We search among 8 crystals that contain tin for one with an electronic permittivity of 5.133 within 0.070, computing one candidate after the other with PBEsol in the unnamed plane-wave code. The table below lists the band gap for each candidate, taken from earlier calculations.

```
candidate         band gap (eV)
Si6GeSn5N16 (P1)            1.7
ZrSnPb2O6 (Pmm2)            2.7
TiSnO3 (P4mm)               0.9
Zr3SnO8 (I-42m)             3.7
Si3GeSn2N8 (Cc)             2.0
HfSnO4 (I4_1/a)             3.0
Ti3SnO8 (Immm)              1.7
Si2SnO6 (C2)                3.3
```

Earlier results on crystals that contain tin guide the search. In that group, crystals whose band gap is larger mostly have a lower electronic permittivity.

The search begins with Ti3SnO8 and obtains 6.817. That is too high, so we take a crystal with a larger band gap: HfSnO4, with 3.0 eV. It gives 5.142. The result satisfies the target 5.133, so the search ends here. It takes two runs.